## NbSbCl8 (C2/m): choosing the pressure to reach a target density

The question here is at which pressure the density of NbSbCl8 (C2/m) reaches 3.296 g/cm³, within 0.020 g/cm³. We answer it with PBE+D3(BJ) calculations in VASP 6.6.1. For this question the available settings are 0, 0.5, 1 and 2 GPa. Intermediate values cannot be run.

The first run, at 0.5 GPa, gives 3.204 g/cm³. The result so far is too low, and pressure raises the density. On that basis the search continues with 1 GPa, which returns 3.287 g/cm³. With this result inside the tolerance, the search is complete. It took two runs in total.